Here the search runs over 13 crystals of two elements, seeking a band gap of 3.94 eV within 0.20 eV. We compute one candidate at a time, with PBE0 in VASP. We take the structures as relaxed with PBE, a separate method from the one behind the tabulated values. The candidates and their known mean atomic masses are as follows.

```json
[
  {"candidate": "WN2", "structure": "P6_3/mmc", "mean atomic mass (u)": 70.62},
  {"candidate": "Na2S", "structure": "antifluorite", "mean atomic mass (u)": 26.01},
  {"candidate": "TiO2", "structure": "Pbca", "mean atomic mass (u)": 26.62},
  {"candidate": "AlF3", "structure": "R-3c", "mean atomic mass (u)": 20.99},
  {"candidate": "PbTe", "structure": "P6_3/mmc", "mean atomic mass (u)": 167.40},
  {"candidate": "BN", "structure": "wurtzite", "mean atomic mass (u)": 12.41},
  {"candidate": "WO3", "structure": "ReO3 type", "mean atomic mass (u)": 57.96},
  {"candidate": "TiO2", "structure": "P3_221", "mean atomic mass (u)": 26.62},
  {"candidate": "ZrO2", "structure": "I4_1/amd", "mean atomic mass (u)": 41.07},
  {"candidate": "ZnS", "structure": "P6_3mc", "mean atomic mass (u)": 48.72},
  {"candidate": "SiGe3", "structure": "P-4m2", "mean atomic mass (u)": 61.49},
  {"candidate": "SiGe", "structure": "wurtzite", "mean atomic mass (u)": 50.36},
  {"candidate": "ScN", "structure": "NiAs type", "mean atomic mass (u)": 29.48}
]
```

We choose with a rule drawn from earlier results for crystals of two elements: a higher mean atomic mass mostly means a smaller band gap.

1. We start with WN2, whose band gap comes out as 2.61 eV.
2. The value is below the target, so we turn to a crystal with a lower mean atomic mass. For SiGe, at 50.36 u, the result is 1.67 eV.
3. This is a step in the wrong direction: SiGe departs from the target despite the rule of thumb. So the mean atomic mass does not decide everything, and we carry on. To bring the value up, we pick AlF3, whose mean atomic mass of 20.99 u is lower. This yields 10.71 eV.
4. Fitting a straight line to the last two results gives a mean atomic mass of about 42.99 u for the target. The best match left is ZrO2, with 41.07 u, and it gives 6.27 eV.
5. The linear estimate from the last two results places the target near a mean atomic mass of 51.61 u. The closest remaining candidate is ZnS, at 48.72 u, which yields 3.99 eV.

The search is therefore over: this crystal meets the requirement.